## Locating the share of Co replaced by Ir that yields a desired lattice parameter a for TiAlCoRu (F-43m)

Using MACE 0.3.16 with MACE-MPA-0, we search for the share of Co replaced by Ir that brings the lattice parameter a of TiAlCoRu (F-43m) to 5.9764 Å within 0.0060 Å. No setting other than 0, 33.3, 66.7 and 100 % can be sampled.

We start at 66.7 % and obtain 6.0687 Å.

The value is too high. To learn which way to move, a second run at 100 % is made, giving 6.1080 Å.

The last step went the wrong way, so 0 %, on the other side, is next. It gives 5.9780 Å.

No further adjustment is required, as this result meets the tolerance.